**Finding the share of In replaced by Al that gives GaIn4As5 (Cm) the wanted band gap**

Let's find which share of In replaced by Al brings the band gap of GaIn4As5 (Cm) to 0.771 eV, within 0.060 eV. The calculations use PBEsol in VASP. We can only run the calculation at a fixed set of settings, namely 0, 50, 75 and 100 %.

So first we try 0 %. That gives 0.000 eV. So the opening run was at the edge of the range, and it gave too low a value. There is no room to go further out, which means every remaining candidate is on one side. We take 50 % next and get 0.377 eV. We're closer but still short of the target, so we go on to 75 %. That gives 0.753 eV. This is close enough to the target of 0.771 eV, and we can stop.